## A search over films with (110) faces for a set ionisation energy

Which crystal has an ionisation energy of 5.219 eV, within 0.100 eV? There are 13 films with (110) faces to choose from. We calculate the ionisation energy for one at a time, with PBEsol in Quantum ESPRESSO 7.5.

Each candidate's band gap is known from earlier calculations and is shown in the table.

| candidate | crystal structure | film | band gap (eV) |
|---|---|---|---|
| GaN(110) | zinc blende | 4.8 Å | 1.29 |
| YAl2N3(110) | Cmc2_1 | 15.0 Å | 2.15 |
| Ti3Sn3Se2S10(110) | – | 8 Å, Se at the surface | 0.55 |
| MgV2O6(110) | C2/m | 13.0 Å | 2.22 |
| NaPN2(110) | I-42d | 7.0 Å | 2.90 |
| NaCl(110) | rock salt | 7.9 Å | 4.37 |
| SrTe(110) | rock salt | 9.4 Å | 1.61 |
| LaTaN2O(110) | Fmmm | 8.4 Å | 1.13 |
| Zn2GeO4(110) | I-42d | 7.6 Å | 2.23 |
| Mg3BN3(110) | P4/mmm | 10.9 Å | 0.43 |
| LiCl(110) | rock salt | 5.4 Å | 4.65 |
| BiVO4(110) | I4_1/amd | 10.3 Å | 2.49 |
| SrCaF4(110) | – | 8 Å, Ca at the surface | 5.68 |

For films with (110) faces, earlier results link the two properties: a larger band gap mostly comes with a higher ionisation energy. This tells us which candidate to try.

For YAl2N3(110), the first candidate, we get 3.794 eV.

This is too low. So we pick a crystal with a larger band gap: NaCl(110), with 4.37 eV. It gives 6.308 eV.

A linear estimate from the last two results gives a band gap of about 3.41 eV. Among the crystals left, NaPN2(110) is nearest, at 2.90 eV. There we get 5.226 eV.

This crystal meets the target of 5.219 eV. We stop after three runs.